Among 12 crystals that contain iridium, we searched for one with a density of 12.909 g/cm³, within 0.400 g/cm³, calculating the density with PBEsol in VASP 6.6.1 for one candidate at a time.

The previously known mean atomic mass of the candidates is tabulated below.

```
candidate    structure  mean atomic mass (u)
Al2CuPt2Ir       P-4m2                 116.6
HfTiIr6          Fm-3m                 172.5
Co3Ir4Ru            P2                 130.8
TaIr2Mo         P4/mmm                 165.3
Ni4Pt3IrSi8         Pm                  77.3
LiIrS2           P-3m1                  65.8
Al2Cd4CuIr         R3m                  94.9
NiPdIrRuSi8       P2/m                  56.9
La2IrSn4          Amm2                 135.0
MnAlNiIr          Pmmm                  83.2
Al2PtIr           R-3m                 110.3
Cu6PtIr          P-6m2                  96.1
```

Earlier results for crystals that contain iridium showed that those with a higher mean atomic mass mostly had a higher density. This trend guided the choice of candidates.

1. First, 18.213 g/cm³ was obtained for TaIr2Mo.
2. The value lay above the target, and the search moved to a lower mean atomic mass. The candidate Co3Ir4Ru, with a mean atomic mass of 130.8 u, gave 17.107 g/cm³.
3. Since the value exceeded the target, the next candidate was chosen with a lower mean atomic mass. The calculation for Cu6PtIr (96.1 u) yielded 13.020 g/cm³.

The search among crystals ended here, as this candidate matched the target within the tolerance.